11 crystals that contain phosphorus are candidates. Target mean nearest-neighbour distance: 2.2434 Å, within 0.0200 Å. Each is calculated in turn with PBEsol in VASP. Known mean atomic mass of the candidates:

| candidate | mean atomic mass (u) |
|---|---|
| Al3Ga3As5P (Cm) | 58 |
| Na6AsPO8 (P23) | 23 |
| Al3InAsP3 (Amm2) | 45 |
| KHfPBr2 (P-6m2) | 82 |
| Al4InP4N (R3m) | 36 |
| La2Be3P4 (P-6m2) | 48 |
| MgCdSi2P4 (I-4) | 40 |
| Rb2Ti2Ag2PN3 (Fmm2) | 56 |
| YAlInP3 (I4mm) | 54 |
| Al3InP4 (I-42m) | 40 |
| Al3AsPN (P3m1) | 33 |

Earlier results for crystals that contain phosphorus show that those with a higher mean atomic mass mostly have a larger mean nearest-neighbour distance. This guides the choice.

1. Beginning with Al3InAsP3, the result is 2.4107 Å.
2. The result is too high, so Al3AsPN follows, its mean atomic mass lower at 33 u. Result 2.1486 Å.
3. By a straight line through the last two points, the target lies near 37 u in mean atomic mass. Al4InP4N (36 u) is nearest and gives 2.2476 Å.

This crystal lies within tolerance of the target, and the search is complete.